A search is made among 15 crystals that contain sulfur for a volume per atom of 29.02 Å³, within 0.70 Å³. One candidate at a time is calculated, with MACE-MPA-0+D3(BJ) in MACE. Known in advance for all candidates is the mean atomic mass, given in the following table.

```
candidate     structure  mean atomic mass (u)
SiSn3S8            C2/m                  53.4
AlGaS3              R32                  38.6
Bi2Te2S            R-3m                 141.0
ZnS           rock salt                  48.7
GaCu2BS4            I-4                  42.0
W2MoSe3S3            Cm                  88.5
Zr2Se3S              Cm                  75.2
Sn5Se2S8          P-3m1                  67.2
In4Se3S              Cm                  91.0
AlCuS2            I-42d                  38.7
Sb3AsTe5S           R3m                 111.0
Cd2Hg6Te6SeS         Pm                 144.1
GaInS2            P-6m2                  62.2
Ba2Ca2BiSbS        I4mm                 102.5
In4TeSe2S          P3m1                  97.1
```

Among crystals that contain sulfur, a higher mean atomic mass has mostly gone with a larger volume per atom in earlier results. The choice is guided by this.

The first candidate is Zr2Se3S, with a volume per atom of 23.96 Å³.

To bring the result up, In4TeSe2S is calculated next, with a higher mean atomic mass of 97.1 u. It gives 30.48 Å³.

The last two results, joined by a straight line, point to a mean atomic mass of about 92.2 u. Nearest among those left is In4Se3S (91.0 u), which gives 29.39 Å³.

This crystal meets the target. The search was completed in three runs.